Screening films that contain nickel by maximum atomic spin moment

Which of 8 films that contain nickel has a maximum atomic spin moment of 0.7 μB, within 0.1 μB? We calculate the maximum atomic spin moment for one candidate at a time, using PBEsol in FLEUR MaX-R8.1. Before these calculations, the structures had been relaxed with a different method, LDA. The following table gives the density of states near the Fermi level of every candidate, taken from earlier calculations.

```
candidate,crystal structure,film,DOS within 0.2 eV of the Fermi level (states/eV per atom)
Ni5Pd2(111),–,"14 Å, Pd at the surface",1.41
MnZn2Ni(110),P4/mmm,7.4 Å,0.68
Ni5Ru2(111),–,"14 Å, Ru at the surface",1.52
Ni2CuPt2Ir(001),–,"12 Å, Ir at the surface",1.45
MnFe2Ni(110),P4/mmm,3.4 Å,1.35
Fe2Ni5(111),–,"14 Å, Fe at the surface",1.40
CoNi2CuPt2(001),–,"12 Å, Co at the surface",1.28
Fe2CoNi(110),P4/mmm,6.8 Å,1.24
```

I used a trend from earlier results for films that contain nickel. In these, a higher density of states near the Fermi level mostly comes with a smaller maximum atomic spin moment.

First we calculate MnFe2Ni(110). It gives 3.0 μB. That value is too high. We move to a higher density of states near the Fermi level and take Ni5Ru2(111), whose density of states near the Fermi level is 1.52 states/eV per atom. The result is 0.6 μB. This is within the tolerance. So this crystal is the one, found after two runs.